# A crystal with a chosen formation energy from among crystals that contain barium

Using Quantum ESPRESSO with PBEsol, we calculate the formation energy of 11 crystals that contain barium, one at a time, until one reaches -2.402 eV/atom within 0.100 eV/atom. Earlier calculations give the mean nearest-neighbour distance of each candidate, listed below.

| candidate | structure | mean nearest-neighbour distance (Å) |
|---|---|---|
| BaBiO3 | cubic perovskite | 2.3624 |
| Ba3Ti2SnO9 | Cmmm | 2.1455 |
| Ba6LiBiN2 | P-6m2 | 2.9137 |
| BaSb2 | C2/m | 3.1794 |
| Ba2Co2S2OF2 | I4/mmm | 2.3805 |
| BaSrTaAlO6 | F-43m | 2.1143 |
| BaZnF4 | Cmc2_1 | 2.1089 |
| BaPd2P2 | P4/mmm | 2.6199 |
| BaMnO3 | P6_3/mmc | 2.0854 |
| BaSrZr2O6 | Fm-3m | 2.2516 |
| BaZrNbPbO6 | P4_2/mmc | 2.2008 |

In earlier results for crystals that contain barium, candidates with a larger mean nearest-neighbour distance were mostly those with a higher formation energy. This informs which one we try next. BaSb2 comes first, and its formation energy is -0.672 eV/atom. To bring the value down, the search moves to a smaller mean nearest-neighbour distance and takes BaPd2P2 (2.6199 Å), which gives -0.840 eV/atom. The result is above the target. Next is BaMnO3, with a smaller mean nearest-neighbour distance of 2.0854 Å, giving -2.351 eV/atom. The search ends here, since this crystal is the one that matches -2.402 eV/atom.